The aim is a strain normal to the plane of 0.86 % (tolerance 0.08 %) for AlGaPN (Pmc2_1), to be reached by adjusting the biaxial strain in the (001) plane. All runs are carried out with SevenNet at the SevenNet-l3i5 level. Only the settings -1.5, -0.75, +0.75 and +1.5 % can be used for runs.

The initial run is carried out at +0.75 % and gives −0.40 %.

A value that is too low has been obtained up to this point. Given that a crystal that is stretched in a plane usually gets thinner across it, the next run is made at −1.5 %. The result is 0.81 %. The tolerance is met, and no further runs are needed. In all, two runs were made.